Using PBEsol in GPAW 26.7.0, we search for the pressure at which the volume per atom of FeCoSi4 (R-3m) lies within 0.040 Å³ of 12.104 Å³. The setting cannot be varied freely here, because results can be obtained at 0, 5, 10 and 15 GPa and at no other values.

Starting at 0 GPa, we find 12.710 Å³. At this stage the value is too high. It is known that pressure lowers the volume per atom, and so the setting 10 GPa should bring the value closer to the target. The run gives 12.126 Å³. That is close enough to 12.104 Å³ to meet the tolerance, and the search is therefore finished.